In this example we had 11 crystals that contain platinum and wanted to find one with a maximum zone-centre phonon frequency without LO shift of 374 cm⁻¹, within 6 cm⁻¹. We calculated the maximum zone-centre phonon frequency without LO shift with PET-OMat-S in UPET 0.3.1, one candidate at a time. Earlier calculations had given us the mean nearest-neighbour distance for each candidate. The table below lists them.

| candidate | structure | mean nearest-neighbour distance (Å) |
|---|---|---|
| MnFeCo3Pt3 | R-3m | 2.6480 |
| Co3PtSi3Ge | R3 | 2.3672 |
| Pd3PtSi4 | P4mm | 2.4632 |
| Al4Pt3Rh | R3 | 2.5686 |
| MnCoNi3Pt3 | P-4m2 | 2.5880 |
| CoNi6PtSi8 | Pm | 2.2981 |
| Fe3Co2Pt | P-3m1 | 2.4764 |
| Li2NiAg4Pt | R-3m | 2.6564 |
| FeCo2Pt4 | R-3m | 2.6395 |
| ScIn3Pt2 | R3m | 2.7588 |
| AlCo2Pt | I4/mmm | 2.5840 |

Among crystals that contain platinum, a larger mean nearest-neighbour distance had mostly gone together with a lower maximum zone-centre phonon frequency without LO shift in earlier results. This pattern helped us decide which candidate to try. Our first calculation was for MnFeCo3Pt3, which gave 271 cm⁻¹. The last value was too low, so we looked for a smaller mean nearest-neighbour distance. With 2.4632 Å, Pd3PtSi4 fit, and it gave 377 cm⁻¹. That was close enough, and we had found the crystal we were after.